Using VASP and r2SCAN, we look for the biaxial strain in the (001) plane at which the calculated Fermi velocity of FePt (P4/mmm) equals 5.8 ×10⁵ m/s, allowing a deviation of 0.1 ×10⁵ m/s. Keep in mind that runs are available only at -1.6, -0.8, 0, +0.8 and +1.6 %, so the answer has to be one of these values.

Our first run is at +1.6 %, and it comes out at 4.8 ×10⁵ m/s. Run one took an extreme setting and fell short. Settings on one side are all that is left. Trying +0.8 % gives 5.1 ×10⁵ m/s. If we draw a straight line through the two most recent results, it meets the target near -1.07 %. We therefore run at -0.8 %, the closest setting we can use, and get 5.6 ×10⁵ m/s. The linear estimate based on the last two runs is about -1.44 %. Since -1.6 % is the nearest setting we have, we run there and find 5.8 ×10⁵ m/s. The result is within the accepted tolerance, so we can stop.